This section finds, by PBEsol calculations in GPAW 26.7.0, the strain along [1-100] under uniaxial stress at which the volume per atom of AlIn2As3 (P3m1) comes within 0.020 Å³ of 25.934 Å³. Calculations are available only at -3, -2, -1 and 0 %.

An initial calculation at 0 % gives 26.261 Å³. It is known that stretching a crystal usually gives it more volume. As the value so far is too high, the search continued with -2 %. The result was 26.029 Å³.

By a linear estimate from the two latest runs, the target lies at about -2.8 %. The run is made at -3 %, the nearest possible setting, and gives 25.921 Å³. This satisfies the tolerance for the target value 25.934 Å³, and the search ends after three runs.

All runs described above are listed below in the order in which they were carried out.

| strain (%) | volume per atom (Å³) |
|---|---|
| 0 | 26.261 |
| -2 | 26.029 |
| -3 | 25.921 |